## Matching a wanted electronic permittivity within crystals that contain hafnium

This section looks for an electronic permittivity of 4.79, within 0.05, among 8 crystals that contain hafnium. We compute the electronic permittivity of each candidate separately, with PBE in VASP.

The following table lists the band gap of the candidates. All values come from earlier calculations.

```
candidate	structure	band gap (eV)
HfTiO4	P-4m2	2.37
HfSi2O6	C222	4.95
Ba2HfTiO6	P4mm	2.39
CaHfAl2O6	R32	3.86
KLaHfTiO6	F-43m	2.35
Y2Hf2O7	Fd-3m	3.32
HfO2	rutile	3.90
Hf2GeSnO8	Immm	1.87
```

The choice follows a trend seen in earlier results for crystals that contain hafnium. Those with a larger band gap mostly have a lower electronic permittivity. First comes KLaHfTiO6. Its result is 5.60. This lies above the target. We therefore try Y2Hf2O7, whose band gap is larger, at 3.32 eV. Its result is 4.49. This lies below the target. We therefore try Ba2HfTiO6, whose band gap is smaller, at 2.39 eV. Its result is 5.14. The target was 4.79. By the data and the search rule, the wanted band gap lies between 2.39 eV and 3.32 eV. None of the remaining candidates lies in this range. The closest was Y2Hf2O7, at 4.49. So the search found no crystal.